In this part we want to find the biaxial strain in the (10-10) plane at which the volume per atom of AlGaCu2O4 (P-3m1) reaches 10.587 Å³, within 0.030 Å³. To answer this we ran calculations with PBEsol in VASP 6.6.1. The runs were limited to 0, +1.2, +2.4 and +3.6 %, so no other settings were available to us.

At 0 %, the result is 10.432 Å³.

So far the value is too low. We know that stretching a crystal usually gives it more volume, so the next step was +1.2 %, which gave 10.598 Å³. That is within the tolerance, so the search stops here.